At what biaxial strain in the (001) plane does the volume per atom of HfTiSiGe (Pm) reach 15.69 Å³, within 0.02 Å³? Calculations with PBEsol in the unnamed plane-wave code answer the question. The calculations could be run only at -3, -2, -1 and 0 %.

At 0 %, the first calculation yields 16.18 Å³. The value stands too high at this point. Because stretching a crystal usually gives it more volume, the right move is clear. The search goes to −1 %. There it finds 16.01 Å³. The last two runs define a straight line. It hits the target at roughly −2.9 %. At −3 %, the nearest setting, the value is 15.70 Å³. This meets the target closely enough, and the search ends.

The table below lists every run described above, in the order in which it was made.

```
strain (%)  volume per atom (Å³)
0                          16.18
−1                         16.01
−3                         15.70
```